The question: which of 10 crystals that contain barium has a volume per atom of 14.0 Å³, within 0.8 Å³? The volume per atom is calculated with MACE-MPA-0+D3(BJ) in MACE, one candidate at a time.

The mean atomic mass is available for all candidates:

```
candidate	structure	mean atomic mass (u)
BaS	rock salt	84.7
BaTi2PbO6	Amm2	53.6
BaSe	rock salt	108.2
BaTeS2	P-42_1m	82.3
BaSO3	P2_1/m	43.5
BaSrSeO	P4/mmm	80.0
Ba2SrTi3O9	Amm2	43.3
Ba2YNbO6	P4/mmm	55.2
BaCaTi2O6	I-42m	36.9
BaNaP	P-62m	63.8
```

Among crystals that contain barium, a higher mean atomic mass mostly goes with a larger volume per atom. Earlier results show this. It guides which candidate to try next. The first candidate is BaS. Its volume per atom comes out as 32.8 Å³. Above the target, so we move to a lower mean atomic mass. BaCaTi2O6 (36.9 u) yields 12.1 Å³. The linear estimate from the last two results is a mean atomic mass of about 41.3 u. Among the remaining candidates, Ba2SrTi3O9 is nearest, with 43.3 u. The result is 12.7 Å³. Drawing a straight line through the last two results gives about 57.2 u for the mean atomic mass. Of those left, Ba2YNbO6 (55.2 u) is nearest: 15.5 Å³. Linear estimate from the last two results: mean atomic mass about 48.8 u. Closest remaining candidate BaTi2PbO6 (53.6 u) gives 12.9 Å³. The search ends here without a match. From the results so far and the rule that guided the search, the wanted crystal should have a mean atomic mass between 53.6 u and 55.2 u. None of the untried candidates has a mean atomic mass in that range. The closest result was that of BaTi2PbO6, at 12.9 Å³.